We are looking among 8 crystals of space group I-4 for one with a minimum direct gap of 1.19 eV, give or take 0.07 eV. Candidates are calculated one by one with LDA in CP2K 2026.2. Structural relaxation was done separately and earlier, with PBEsol.

We already have the mean atomic mass for all candidates, as shown in the table.

```json
[
  {"candidate": "SiGe5N8", "mean atomic mass (u)": 36},
  {"candidate": "Ga2CdSe4", "mean atomic mass (u)": 81},
  {"candidate": "Si5GeN8", "mean atomic mass (u)": 23},
  {"candidate": "Al5As4P", "mean atomic mass (u)": 47},
  {"candidate": "In2CdSe4", "mean atomic mass (u)": 94},
  {"candidate": "Zn2GaPN4", "mean atomic mass (u)": 36},
  {"candidate": "Mg2SiSnN4", "mean atomic mass (u)": 31},
  {"candidate": "Sc2CdSe4", "mean atomic mass (u)": 74}
]
```

Within crystals of space group I-4, the minimum direct gap is mostly smaller when the mean atomic mass is higher, based on earlier results. We lean on that here.

First up is Al5As4P, with a minimum direct gap of 1.94 eV. Since the value is too high, we try Sc2CdSe4, which has a higher mean atomic mass of 74 u. Result: 2.30 eV. Sc2CdSe4 moved us further from the target, contrary to the rule of thumb. So mean atomic mass alone does not decide it, and we continue. Since the value is too high, we try In2CdSe4, which has a higher mean atomic mass of 94 u. Result: 0.74 eV. A linear estimate from the last two points lands at about 88 u for mean atomic mass. The closest remaining candidate is Ga2CdSe4 (81 u), which gives 1.23 eV. The search is done, since this crystal is the match. Total: four runs.